Maximum zone-centre phonon frequency without LO shift of KTaO3 (cubic perovskite) as a function of strain along [111] under uniaxial stress

Goal of this search: a maximum zone-centre phonon frequency without LO shift of 532 cm⁻¹ for KTaO3 (cubic perovskite), with a tolerance of 2 cm⁻¹. The setting varied is strain along [111] under uniaxial stress. Calculations use PBE in VASP. Each run must use one of the listed settings. These are -4.5, -3, -1.5 and 0 %.

Run one is at 0 %. It yields 506 cm⁻¹.

At the end of the range, the first run gave a value that is too low. That leaves settings on one side only. Next is -3 %, which gives 533 cm⁻¹.

It meets the tolerance. In total the search took two runs.

Interpolating between the runs, the value would be exactly 532 cm⁻¹ near -2.89 %.